At which biaxial strain in the (100) plane does the Fermi velocity of ZnAgPt2 (Pmmm) reach 7.807 ×10⁵ m/s, within 0.020 ×10⁵ m/s? Calculations with PBEsol in VASP 6.6.1 are used to find out. For this, the options are -2, -1, 0, +1 and +2 %, with nothing outside that list.

The first run, at 0 %, gives 7.965 ×10⁵ m/s. That is above the target, and a single run does not show which way to move, so a second run is made at +1 %. It gives 7.807 ×10⁵ m/s. That is within tolerance of the target, so the search stops here after two runs.